### Target density within a set of crystals that contain oxygen

The aim is to find which of 11 crystals that contain oxygen has a density of 6.74 g/cm³, to within 0.20 g/cm³. The density is calculated for one candidate at a time with SevenNet-0 in SevenNet 0.13.0.

Each candidate's mean atomic mass is known beforehand and is given in the table below.

```
candidate  structure  mean atomic mass (u)
AlCo2O4         Imma                    30
TaPb2BiO6       Amm2                    90
Mg2Zn3O5       I-4m2                    32
Al3GaO6           R3                    25
LaScAl2O6        R32                    33
LaHfNO2         Pmma                    73
ZrSeO         P4/nmm                    62
Mg2ZrHfO6     P4/mmm                    41
HfSi3O8           C2                    33
RbLaHf2O6       Amm2                    68
BaHfAl2O6     P4/mmm                    47
```

For crystals that contain oxygen, previous results indicate that the density is mostly higher where the mean atomic mass is higher, and the search makes use of this.

First to be calculated is LaScAl2O6, with a density of 5.28 g/cm³.

The value falls short of the target, so the next candidate should have a higher mean atomic mass. Mg2ZrHfO6, at 41 u, gives 4.99 g/cm³.

Contrary to expectation, Mg2ZrHfO6 takes the value further from the target, which shows that the mean atomic mass does not determine everything. The search goes on. With the value below the target, a candidate with a higher mean atomic mass is needed, and ZrSeO (62 u) gives 6.70 g/cm³.

This meets the target of 6.74 g/cm³ to within tolerance, and the search among the crystals ends.